For BN (P6_3/mmc), we seek the biaxial strain in the (0001) plane at which the band gap equals 3.265 eV within 0.008 eV, using LDA calculations in GPAW 26.7.0. The structures used here come from an earlier relaxation with rev-vdW-DF2. For reference, the available settings are -1, -0.5, 0, +0.5 and +1 %, and no others.

The first run, at 0 %, gives 3.295 eV.

Since the result is too high and the direction is not yet known, the next run is at +1 %. It yields 3.224 eV.

A straight line through the last two runs reaches the target at about +0.42 %. The nearest available setting is +0.5 %, which gives 3.260 eV.

With this, the target of 3.265 eV is reached within the tolerance, and no further runs are needed.